Problem: from 11 crystals of 5 elements, find a crystal with an effective hole mass of 1.85 mₑ (tolerance 0.09 mₑ). The effective hole mass is computed with optB88-vdW in SIESTA for one candidate at a time. The table below gives the band gap of every candidate, taken from earlier calculations.

```
candidate     structure  band gap (eV)
KLiTaNbO6            C2          3.606
BaSrZn2S2O2        Amm2          2.299
KPH2SO3              Cm          4.574
H3Se2C4NO           P-1          0.544
LiTaNbAgO6           C2          2.252
CsRbY2Cd2N4        P222          0.337
Li2HgSnSe3S          Cm          0.838
Mg3SiGe2P3N3       P31m          1.440
Mg3Si2GeP3N3       P31m          1.584
ZrHfSiGeO8        I-4m2          4.462
ZrTiSiSnO8          P-1          1.622
```

For crystals of 5 elements, earlier results indicate that a larger band gap mostly goes with a larger effective hole mass. The search uses this relation. The first candidate is KPH2SO3. Its effective hole mass comes out as 6.09 mₑ. A candidate with a smaller band gap should bring the value down. The next one is Li2HgSnSe3S, whose band gap is 0.838 eV, and it gives 0.38 mₑ. A straight line through the last two results puts the target at a band gap of about 1.800 eV. Of the remaining candidates, ZrTiSiSnO8 comes nearest (1.622 eV) and gives 1.90 mₑ. Since this value is within the tolerance of the target, the crystal is the one sought, found after three runs.